It was to be found at which biaxial strain in the (111) plane the minimum direct gap of Zn3BeTe4 (P-43m) comes to 2.50 eV, within 0.01 eV. For this, calculations were run with HSE06 in the unnamed code. The crystal structures had been relaxed with r2SCAN before these calculations were made. No runs can be made at settings other than -0.75, 0, +0.75 and +1.5 %.

The search was started at +0.75 %, where 2.61 eV was obtained. Too high a value was obtained, and one run does not show which way to go. A second run at 0 % gave 2.73 eV.

A straight line through the last two results gives about +1.44 % for the target. The nearest available setting is +1.5 %, which gave 2.50 eV. The tolerance is met by this value, so the search was concluded.